**The band gap of crystals that contain bromine and the search for a wanted value**

Among 11 crystals that contain bromine, we look for one whose band gap comes to 2.30 eV within 0.10 eV, calculating the band gap with HSE06@PBE in GPAW for one candidate after another. All structures had first been relaxed with PBE+D3(BJ), and the present calculations were carried out on these relaxed structures. For guidance we have the mean atomic mass of each candidate, which is known in advance and given in the following table.

```
candidate     structure  mean atomic mass (u)
Ga2SbBr              Cm                 85.28
Sn2I3Br            P3m1                116.34
Cd2Bi2BrClO4         Pm                 82.21
SrHgPBr            Pmm2                 99.77
Be2BrCl3             Cm                 34.05
Zn2BrCl3           P3m1                 52.84
MgCdBr2Cl2           Cm                 61.24
YTaBr4Cl4            P2                 73.13
In2PBr           Pmn2_1                 85.13
LiInI2Br2          P2/m                 89.23
Mg2PbBr6            R3m                 81.69
```

Earlier results for crystals that contain bromine show that those with a higher mean atomic mass mostly have a smaller band gap. This guides the choice among the candidates.

Taking Cd2Bi2BrClO4 as the first candidate, we obtain a band gap of 3.75 eV. To bring the result down, a crystal with a higher mean atomic mass is chosen, namely SrHgPBr at 99.77 u, and it yields 0.94 eV. On a linear estimate from the last two results, the target corresponds to a mean atomic mass of roughly 91.27 u. The closest remaining candidate is LiInI2Br2, at 89.23 u, which yields 2.21 eV. With this value inside the tolerance, the crystal in question has been found.